Using VASP 6.6.1 with PBEsol, candidates from 13 crystals that contain selenium are calculated one by one until one has an elastic constant C11 of 48.10 GPa within 3.00 GPa.

Each candidate's volume per atom, known from earlier calculations, is shown in the table.

| candidate | structure | volume per atom (Å³) |
|---|---|---|
| Ba3Te2Se | P-6m2 | 40.012 |
| CdSe | rock salt | 22.373 |
| BaAu2Se2 | I4/mmm | 23.364 |
| Mg5Te4Se | I-4 | 31.797 |
| GaAgHg2Se4 | I-42m | 26.597 |
| NbCu3Se4 | I-42m | 21.231 |
| Ca3ZnSe4 | Pm-3m | 23.894 |
| HfGeSe | P4/nmm | 18.270 |
| TlCu2Se2 | I4/mmm | 20.179 |
| ZnSe3C | R-3c | 19.843 |
| Zn2TeSe | I-42d | 25.053 |
| AlCdAsSe | R3m | 25.178 |
| CdPb3Se4 | R-3m | 26.792 |

Among crystals that contain selenium, earlier results show that a larger volume per atom mostly goes with a lower elastic constant C11, and the choice follows this. A first calculation, for CdSe, returns 124.60 GPa. With the value too high, Mg5Te4Se is tried next for its larger volume per atom of 31.797 Å³. Result: 51.88 GPa. Since the result exceeds the target, Ba3Te2Se follows, with a larger volume per atom of 40.012 Å³, and yields 50.09 GPa. This crystal is the one sought, matching 48.10 GPa. The search ends after three runs.